### Screening films that contain mercury for a target ionisation energy

This section reports on a search among 10 films that contain mercury for one with an ionisation energy of 6.092 eV, with a tolerance of 0.040 eV. Each candidate is calculated in turn with rSCAN in VASP. Before the present calculations, PBEsol had been used to relax the crystal structures.

Earlier calculations give the following values of the band gap for the candidates.

```json
[
  {"candidate": "CdHgS2(11-20)", "crystal structure": "–", "film": "8 Å, S at the surface", "band gap (eV)": 1.7},
  {"candidate": "ZnHgSeS(11-20)", "crystal structure": "P3m1", "film": "8.1 Å", "band gap (eV)": 1.7},
  {"candidate": "HgS(11-20)", "crystal structure": "wurtzite", "film": "4.2 Å", "band gap (eV)": 1.8},
  {"candidate": "Cd2HgSeS2(11-20)", "crystal structure": "P3m1", "film": "8.4 Å", "band gap (eV)": 1.6},
  {"candidate": "Hg3Te2Se(100)", "crystal structure": "I-4m2", "film": "6.8 Å", "band gap (eV)": 0.8},
  {"candidate": "CaHgF4(100)", "crystal structure": "Cmmm", "film": "10.9 Å", "band gap (eV)": 2.3},
  {"candidate": "CdHgTeS(11-20)", "crystal structure": "–", "film": "8 Å, Te at the surface", "band gap (eV)": 1.8},
  {"candidate": "HgPb3Te3Se(010)", "crystal structure": "Amm2", "film": "6.1 Å", "band gap (eV)": 0.7},
  {"candidate": "ZnCd2Hg2S5(100)", "crystal structure": "Imm2", "film": "6.1 Å", "band gap (eV)": 1.5},
  {"candidate": "CdHgSeS(11-20)", "crystal structure": "–", "film": "8 Å, Se at the surface", "band gap (eV)": 1.7}
]
```

Earlier results for films that contain mercury show that those with a larger band gap mostly have a higher ionisation energy, and this guides the choice of candidates. The search started from ZnCd2Hg2S5(100), for which the calculated ionisation energy is 5.920 eV. Because the result is too low, a candidate with a larger band gap followed, namely Cd2HgSeS2(11-20) with 1.6 eV. The calculated value is 6.014 eV. The last result is too low, so a crystal with a larger band gap was taken next: ZnHgSeS(11-20), with a band gap of 1.7 eV. It gave 6.089 eV. The result matches the target of 6.092 eV, so this is the crystal that was looked for.